## A search among crystals of four elements for a given transverse speed of sound

Among 12 crystals of four elements, one with a transverse speed of sound of 3.150 km/s, within 0.060 km/s, is sought. Calculations with PET-MAD-S 1.6 in UPET 0.3.1 are run one candidate at a time. We start from known values of the mean nearest-neighbour distance. Earlier calculations give them for all candidates, as listed below.

| candidate | mean nearest-neighbour distance (Å) |
|---|---|
| AlGa3Sb2P2 (P3m1) | 2.462 |
| Cd8Te3Se3S2 (Pm) | 2.645 |
| Cd6TeSe3S2 (Pm) | 2.610 |
| Ga3In2Sb4P (R3m) | 2.612 |
| Nb12Al2GaSn (Fm-3) | 2.669 |
| Zn2BeSeS2 (Imm2) | 2.206 |
| AlInSbAs (Pmm2) | 2.585 |
| HfTiTaN3 (P3m1) | 2.177 |
| LiY2Zn8In (Pmmm) | 2.657 |
| Sc4AlGa3N8 (P-4) | 1.982 |
| Y3AlCdS7 (P6_3) | 2.504 |
| Ba2Ag2CS (P-6m2) | 2.708 |

Earlier results for crystals of four elements show a trend. Those with a larger mean nearest-neighbour distance mostly have a lower transverse speed of sound. We use this to guide the choice.

1. We start with Ba2Ag2CS, which gives 1.415 km/s.
2. The value falls short of the target. HfTiTaN3, whose mean nearest-neighbour distance is smaller at 2.177 Å, is calculated next. It gives 3.204 km/s.

This matches the target of 3.150 km/s. The search stops with this crystal.